Among 11 crystals of space group I-4m2 that contain phosphorus, which one has a volume per atom of 22.4 Å³, within 0.2 Å³? Calculations with r2SCAN+D3(BJ) in GPAW 26.7.0 check one candidate at a time.

The mean atomic mass of each candidate is already known:

| candidate | mean atomic mass (u) |
|---|---|
| AlGa2As2P | 57.87 |
| AlGa2P3 | 43.23 |
| Al2InAs2P | 58.27 |
| Ga3SbP2 | 65.48 |
| In2TlP3 | 87.82 |
| Al2GaP3 | 36.10 |
| Al2GaAs2P | 50.75 |
| Ga2TlP3 | 72.79 |
| Al3As2P | 43.63 |
| In3As2P | 87.55 |
| Ga3As2P | 65.00 |

We choose by mean atomic mass. For crystals of space group I-4m2 that contain phosphorus, a higher mean atomic mass has mostly gone with a larger volume per atom.

The calculation for In3As2P comes first. It gives a volume per atom of 27.0 Å³. The result is above the target. We pick a crystal with a lower mean atomic mass. This is Al2GaAs2P, at 50.75 u. It gives 21.8 Å³. A straight line through the last two results puts the target at a mean atomic mass of about 55.00 u. Of those left, AlGa2As2P comes nearest, with 57.87 u. It gives 21.8 Å³. Below the target. The next candidate, Ga3As2P, has a higher mean atomic mass of 65.00 u. It gives 21.8 Å³. That is too low. So a crystal with a higher mean atomic mass is next: Ga2TlP3, with 72.79 u. It gives 22.3 Å³. The result meets 22.4 Å³. This is the crystal we sought, found after five runs.